Which of the single layers has the required effective electron mass

Problem: find one of 10 single layers with an effective electron mass of 4.457 mₑ, allowing 0.070 mₑ. Calculations use PBE in GPAW 26.7.0, one candidate at a time. The minimum direct gap of each candidate is known from earlier calculations and is listed below.

```
candidate	minimum direct gap (eV)
Sn2BrN	0.76
LuBiI6	3.03
In6Se5S	1.56
InI	2.14
ScCl3	3.93
AlInCdS4	0.94
Sb4Se5S	1.17
Mg2SnSe6S	1.67
InCl	2.79
YInTe2Cl2	1.89
```

Earlier results for single layers show that those with a larger minimum direct gap mostly have a larger effective electron mass. This guides the choice of the next candidate. The first candidate is Mg2SnSe6S. Its effective electron mass comes out as 0.526 mₑ. The result is below target, so a larger minimum direct gap is called for. LuBiI6 has 3.03 eV and comes out at 2.002 mₑ. This is too low, so a crystal with a larger minimum direct gap is tried next: ScCl3, whose minimum direct gap is 3.93 eV. It gives 4.472 mₑ. The result meets the target of 4.457 mₑ, so this is the crystal that was looked for.